# Choice of biaxial strain in the (001) plane for a required density in LaAsTe (Pnma)

This memo tracks a search on LaAsTe (Pnma). The biaxial strain in the (001) plane is varied until the density is 6.46 g/cm³ within 0.01 g/cm³. All runs use PBE in VASP 6.6.1. The run grid is fixed at 0, +1.2, +2.4 and +3.6 %. Points between these settings cannot be run.

We begin at 0 % and get 6.56 g/cm³. The value so far is too high. Since stretching a crystal usually lowers its density, the next setting is +2.4 %. It gives 6.36 g/cm³. The last two points, joined by a straight line, hit the target near +1.2 %. Next run: +1.2 %. Result: 6.46 g/cm³. This falls within the tolerance, and the search is done.